Screening crystals of space group C2/m by mean nearest-neighbour distance

In this exercise, the mean nearest-neighbour distance of 11 crystals of space group C2/m is calculated one at a time with r2SCAN in VASP 6.6.1 until one comes within 0.0400 Å of 1.9561 Å.

Each candidate's mean atomic mass is given below. It does not need to be calculated:

| candidate | mean atomic mass (u) |
|---|---|
| ZrTa3C4 | 85.3 |
| Ge4Te2SeS | 82.1 |
| TaPb2BiO6 | 90.0 |
| K4Ag2AsP | 59.8 |
| Ta2Mo3 | 129.9 |
| Ni3Sn2Bi2 | 118.8 |
| ZrVC2 | 41.5 |
| Li5TaO5 | 26.9 |
| Nb8CN7 | 53.3 |
| Pb6Te3Se2S | 151.3 |
| Sc2AlAg3O6 | 44.7 |

For crystals of space group C2/m, the mean atomic mass and the mean nearest-neighbour distance mostly rise together in earlier results, with a higher mean atomic mass going with a larger mean nearest-neighbour distance. The choice below follows this.

We start with ZrTa3C4. Its mean nearest-neighbour distance comes out as 2.2372 Å. With the value above the target, K4Ag2AsP is chosen for its lower mean atomic mass of 59.8 u. It yields 2.9258 Å. Against the rule of thumb, K4Ag2AsP takes the result further from the target. Clearly mean atomic mass is not the only factor, and the search continues. Since the result is too high, we pick a crystal with a lower mean atomic mass, namely Li5TaO5 (26.9 u), and get 1.9548 Å. This crystal matches the target of 1.9561 Å within the tolerance, so it is the one we were looking for.